## Search over pressure for a target minimum direct gap of AlAs (zinc blende)

Calculations with GLLB-SC in GPAW are used to find the pressure at which the minimum direct gap of AlAs (zinc blende) comes to 3.459 eV, within 0.020 eV. Before the values were calculated, the structures were relaxed with PBE. The runs are limited to 0, 2, 4 and 6 GPa, and no other settings can be calculated.

A first run was made at 0 GPa, giving 3.124 eV. The first run used an extreme setting and gave too low a value. The search can therefore proceed in one direction only, and 2 GPa is selected next. The result is 3.305 eV. Drawing a straight line through the last two results gives about 3.7 GPa for the target. At 4 GPa, the nearest setting available, 3.469 eV was found. The tolerance is met, so the search is ended here.

All runs described above are listed below in the order in which they were carried out.

| pressure (GPa) | minimum direct gap (eV) |
|---|---|
| 0 | 3.124 |
| 2 | 3.305 |
| 4 | 3.469 |